**The in-plane stress of WMoN2 (Pmm2) as a function of biaxial strain in the (010) plane**

For WMoN2 (Pmm2), the biaxial strain in the (010) plane is sought at which the in-plane stress equals 6.95 GPa to within 0.70 GPa. The calculations employ LDA and were run in Quantum ESPRESSO 7.5. The available settings are limited to -1, -0.5, +0.5 and +1 %, and calculations at intermediate values are not possible.

The initial run was made at -1 % and produced -7.25 GPa. It is established that more stretching needs more tensile stress. Given that the value so far is too low, the next setting to examine is +0.5 %, and its result is 3.37 GPa. A linear estimate from the last two results places the target at about +1.01 %. The run was made at +1 %, the closest setting available, and yielded 6.75 GPa. The tolerance is met, and the search is accordingly closed.